We want the in-plane stress of NaSrP (P-62m) to come to 0.4 GPa, within 0.1 GPa, by changing the biaxial strain in the (0001) plane. Calculations with PET-MAD-S 1.6 in UPET show when it does. The choice is limited to -1, -0.5, +0.5 and +1 %, the only settings at which runs can be made.

We start at +1 % and get 0.8 GPa. The value is too high. Since more stretching needs more tensile stress, the next setting to try is -0.5 %, which gives -0.4 GPa. From the last two runs, a linear estimate puts the target at about +0.50 %. At +0.5 %, the nearest available setting, the result is 0.4 GPa. That is close enough to 0.4 GPa, so we stop.